## Density of Ba2S3 (I4_1md) as a function of share of Ba replaced by Sr

This record follows a search for the share of Ba replaced by Sr that brings the density of Ba2S3 (I4_1md) to 4.3 g/cm³, within 0.1 g/cm³. All runs used PBEsol in VASP. Keep in mind that runs exist for 0, 25, 50, 75 and 100 % only.

The search begins with a run at 0 %. The result is 4.5 g/cm³. The first run was made at an extreme setting, and the result was above the target. Only one side of the range is left to try. With 25 % the value is 4.3 g/cm³. The result lies within the tolerance, and no further runs are needed.